### Finding the shear strain between [001] and [010] that gives FeNi5 (Pmmm) a chosen mean nearest-neighbour distance

Which shear strain between [001] and [010] gives FeNi5 (Pmmm) a mean nearest-neighbour distance of 2.4921 Å within 0.0004 Å? Runs with MACE-MPA-0 in MACE answer this. Calculations can be run at 0, +1.12, +2.25 and +3.38 % and at no other settings.

At +2.25 % the value is 2.4834 Å. The result is too low, but a single run does not give the direction. At +1.12 %: 2.4923 Å. That matches 2.4921 Å within tolerance, and the search stops here, after two runs.